Among 13 point defects in crystals that contain calcium, one with a gap between filled and empty levels of 2.09 eV within 0.30 eV is sought. The calculations use HSE06 in the unnamed code, one candidate at a time. From earlier calculations, change in volume per atom is already known for each candidate:

| candidate | crystal structure | defect | change in volume (%) |
|---|---|---|---|
| CaTa4O11 | P6_322 | Se-doped, cell of 32 atoms | 2.481 |
| CaF2 | fluorite | 6.25% Ba | 2.797 |
| Ca2PtO4 | Pbam | F-doped, cell of 28 atoms | 1.671 |
| CaAl2O4 | P2_1/m | Sr-doped, cell of 28 atoms | 1.894 |
| CaV2O6 | C2/m | S-doped, cell of 54 atoms | 0.059 |
| CaTiGeO5 | C2/c | Cl-doped, cell of 32 atoms | 3.948 |
| Ca3Zn2Cu2P4 | P-3m1 | Sb-doped, cell of 33 atoms | 2.701 |
| Ca3SiO | Imma | P-doped, cell of 40 atoms | -0.604 |
| Ca2Sn3O8 | C2/m | Ga-doped, cell of 26 atoms | -1.591 |
| Ca2SiO4 | I4/mmm | 2.78% Se | 4.716 |
| CaC2 | C2/m | Ge-doped, cell of 72 atoms | 1.364 |
| CaHf2PbO6 | Imm2 | La-doped, cell of 40 atoms | 1.068 |
| CaSiO3 | cubic perovskite | S-doped, cell of 40 atoms | 4.628 |

The choice of candidates draws on earlier results for point defects in crystals that contain calcium, in which those with a larger change in volume per atom mostly show a larger gap between filled and empty levels.

For the first candidate, La-doped CaHf2PbO6, the gap between filled and empty levels comes out at 0.00 eV.

Too low. Next is Se-doped CaTa4O11, whose change in volume per atom of 2.481 % is larger, with a result of 3.12 eV.

From the last two results, a straight line points to a change in volume per atom of about 2.015 %. Closest to that is Sr-doped CaAl2O4, with 1.894 %, which gives 6.79 eV.

Contrary to the rule of thumb, the value for Sr-doped CaAl2O4 lies further off, so change in volume per atom does not settle everything. The search goes on from here. Since the result is above the target, Ge-doped CaC2 is chosen next for its smaller change in volume per atom of 1.364 %. Its result is 2.12 eV.

This crystal is the one that was looked for, and the search ends here.